So here's the problem: of 14 crystals of space group Pnma, which one has a maximum zone-centre phonon frequency without LO shift of 353.9 cm⁻¹, to within 30.0 cm⁻¹? We'll compute the maximum zone-centre phonon frequency without LO shift one candidate at a time, with PBE in VASP. The table below lists the volume per atom for every candidate, taken from earlier calculations.

```
candidate  volume per atom (Å³)
CaMgSi                     22.9
LaSeBr                     28.1
NaTaO3                     12.1
SrH2                       14.9
SrF2                       15.4
SrCaSi                     30.4
KSn3P3                     29.5
NiSi                       12.2
BaF2                       18.8
Mg3PN                      14.7
IrSi                       14.4
BaI2                       44.0
CaF2                       12.9
HfPdSi                     16.3
```

So for crystals of space group Pnma, the earlier results suggest a rule: when the volume per atom is larger, the maximum zone-centre phonon frequency without LO shift is mostly lower. We use that to pick candidates. We start with KSn3P3, and its maximum zone-centre phonon frequency without LO shift comes out at 317.0 cm⁻¹. The value is below the target, so we move to LaSeBr, with its smaller volume per atom of 28.1 Å³. It gives 165.3 cm⁻¹. Against what the rule of thumb suggests, LaSeBr takes us further from the target, which shows the volume per atom isn't the whole story. We're under the target, so the next candidate should have a smaller volume per atom. CaMgSi has 22.9 Å³, and it comes out at 286.3 cm⁻¹. Using a straight line through the two latest results, we'd want a volume per atom of about 20.0 Å³. Among those left, BaF2 is nearest at 18.8 Å³, and its result is 320.0 cm⁻¹. If we draw a straight line through the last two points, the target sits at a volume per atom near 14.7 Å³. The closest remaining candidate is Mg3PN, at 14.7 Å³, which gives 570.7 cm⁻¹. A linear estimate from the last two results points to a volume per atom of roughly 18.2 Å³. So we take HfPdSi, whose volume per atom is 16.3 Å³, and get 349.4 cm⁻¹. This result falls within the tolerance, which makes this crystal the one being looked for.